Target: a density of 12.8 g/cm³, within 0.3 g/cm³, for one of 12 crystals of space group Cmmm. Calculations are done one at a time with PET-OMAD-S in UPET. Already available for all candidates is the mean atomic mass:

\begin{tabular}{lr}
\hline
candidate & mean atomic mass (u) \\
\hline
Ti3NbN4 & 36.6 \\
NbWS4 & 67.5 \\
Hf2NbN3 & 82.0 \\
NaSrTa2O6 & 56.9 \\
K6BrCl5 & 41.0 \\
HfTi3N4 & 47.3 \\
AuPt3 & 195.6 \\
Hf3NbN4 & 85.6 \\
Zr3NbN4 & 52.8 \\
SnPb3Se4 & 132.0 \\
YNbO4 & 41.0 \\
HfSiO4 & 45.1 \\
\hline
\end{tabular}

Guide for the choice: in earlier results for crystals of space group Cmmm, mean atomic mass and density mostly rise together. Beginning with AuPt3 gives 21.0 g/cm³. The result is above target. Next comes Hf3NbN4, whose mean atomic mass is lower at 85.6 u, and it gives 12.7 g/cm³. Close enough to 12.8 g/cm³, so this crystal is the answer. Stopped after two runs.